Finding a crystal with a chosen Fermi velocity among crystals of space group R-3m

Our search covers 15 crystals of space group R-3m. The target is a Fermi velocity of 2.847 ×10⁵ m/s with a tolerance of 0.200 ×10⁵ m/s. Each step is one calculation with PBEsol in GPAW. The atomic positions and cell shapes had already been relaxed with PBE. The present calculations start from those structures.

The mean atomic mass is already known for every candidate. It is listed below.

| candidate | mean atomic mass (u) |
|---|---|
| FePd | 81 |
| HgAsSe2 | 108 |
| CrPdO2 | 48 |
| In2TeN | 93 |
| RuMoN2 | 56 |
| NiAg | 83 |
| Co2SO | 41 |
| CoPdO2 | 49 |
| TaAl | 104 |
| TaVC2 | 64 |
| CoAg | 83 |
| TiMoC2 | 42 |
| HfAlC2 | 57 |
| Cd2AsCl | 84 |
| VCdN2 | 48 |

In earlier results for crystals of space group R-3m, crystals with a higher mean atomic mass mostly show a higher Fermi velocity. The choice of candidate follows this trend.

The search opens with Cd2AsCl, whose Fermi velocity turns out to be 5.678 ×10⁵ m/s. The value is above the target. We therefore choose CrPdO2, which has a lower mean atomic mass of 48 u, and obtain 2.769 ×10⁵ m/s. The result lies within the tolerance, so we have found the crystal we wanted after two runs.